Using PET-OMAD-S+D3(BJ) in UPET, we calculate the lattice thermal conductivity at 300 K of GaAlSb2 (P-4m2) at several settings of the pressure, looking for the one that gives 24 W/(m K) within 1 W/(m K). Runs are available at 0, 2, 4 and 6 GPa and at no other settings.

To begin, we try 0 GPa. The result is 31 W/(m K).
The value from the first run, made at the end of the range, is too high. The remaining settings all lie on one side, so 2 GPa comes next. It yields 25 W/(m K).
This result is close enough to the target, so the search stops after two runs.